At which share of N replaced by As does LaN (rock salt) attain a density of 6.495 g/cm³ within 0.040 g/cm³? I address this question with MACE-MPA-0 in MACE 0.3.16. The settings available to me were 0, 25, 50, 75 and 100 %, and I have no results in between.

My first run, at 50 %, gives 6.222 g/cm³. The value lies below the target. With only one point I cannot tell the direction, so I try 0 % next and obtain 6.819 g/cm³.

Drawing a straight line through the two most recent results, I place the target at about 27 %. The calculation at 25 %, the closest setting available, yields 6.482 g/cm³. The result agrees with 6.495 g/cm³ within the tolerance, which concluded the search. In total I made three runs.